## Biaxial strain in the (001) plane at which Nb3Sb (Pm-3n) attains the wanted mean nearest-neighbour distance

The biaxial strain in the (001) plane at which the mean nearest-neighbour distance of Nb3Sb (Pm-3n) reaches 2.6772 Å within 0.0030 Å is sought. It is determined by LDA calculations with the unnamed code. Results can be obtained at -3.6, -2.4, -1.2 and 0 % and at no intermediate or additional settings.

The first run, at -1.2 %, gives 2.6548 Å. It is known that stretching a crystal usually moves its atoms apart. With the current value too low, 0 % was therefore chosen next, and 2.6780 Å was obtained. The target of 2.6772 Å is thus met within the tolerance, and the search is concluded after two runs. From interpolation between the runs, about -0.04 % would give exactly 2.6772 Å.